## Choice of a crystal among crystals that contain niobium by minimum direct gap

Of 9 crystals that contain niobium, one is sought whose minimum direct gap comes to 2.88 eV, within 0.08 eV. Each candidate is calculated in turn with PBE in the unnamed code.

Earlier calculations give the mean nearest-neighbour distance of each candidate:

| candidate | mean nearest-neighbour distance (Å) |
|---|---|
| KNbO3 (Amm2) | 2.075 |
| Lu2TaNbO8 (P2) | 1.976 |
| NbAg3Se4 (P-43m) | 2.548 |
| Ta2NbSbO10 (Amm2) | 1.883 |
| Li7NbO6 (R3) | 1.935 |
| Ba2NbBiO6 (Amm2) | 2.150 |
| LiNbO3 (R3c) | 1.924 |
| Sr2NbBiO6 (Amm2) | 2.040 |
| Sr3Nb2ZnO9 (P-3m1) | 2.148 |

The search is guided by a trend seen in earlier results for crystals that contain niobium: where the mean nearest-neighbour distance is larger, the minimum direct gap is mostly smaller. Starting with Ba2NbBiO6, the result is 1.18 eV. Since the value lies below the target, Ta2NbSbO10 is chosen next for its smaller mean nearest-neighbour distance of 1.883 Å. It yields 2.86 eV. This is the crystal that was looked for, and the search stops here.